## Searching crystals that contain germanium for a target effective electron mass

The aim is to find, among 12 crystals that contain germanium, one with an effective electron mass of 0.604 mₑ, within a tolerance of 0.020 mₑ. The calculations use PBEsol in VASP and are done one candidate at a time. Earlier calculations give the band gap for every candidate, as shown in the following table.

```
candidate        structure  band gap (eV)
MgGe3O4             P2_1/m            1.1
SiGe2                 Imma            0.3
SiGe2Sn3N8              C2            0.8
SiGeSn2Se4S4            C2            1.6
CaZnGe2O6           P4/mmm            1.0
Ag4SiGeS6               P1            0.7
Ge3SnO8                R-3            1.2
WGePbO6                 P2            3.4
TaIrGe        half-Heusler            0.9
Zn4SiGeO8             P3m1            1.9
ScInSiGeO7              P1            3.3
ZrGe3O8               Immm            1.6
```

We rely on a trend seen in earlier results for crystals that contain germanium. Those with a larger band gap mostly have a larger effective electron mass. First we calculate SiGeSn2Se4S4, which gives 0.278 mₑ. Since the value falls short of the target, Zn4SiGeO8 was taken next because of its larger band gap of 1.9 eV. The result is 0.284 mₑ. Too low. Moving to a larger band gap, the search takes ScInSiGeO7, at 3.3 eV, which returns 0.431 mₑ. The value lies below the target. The next candidate, WGePbO6, has a larger band gap of 3.4 eV and yields 1.387 mₑ. No candidate was found. Going by the results collected and the rule used to choose candidates, a crystal that meets the target would have a band gap between 3.3 eV and 3.4 eV. None of the candidates still untried falls there. The best result, 0.431 mₑ, belongs to ScInSiGeO7.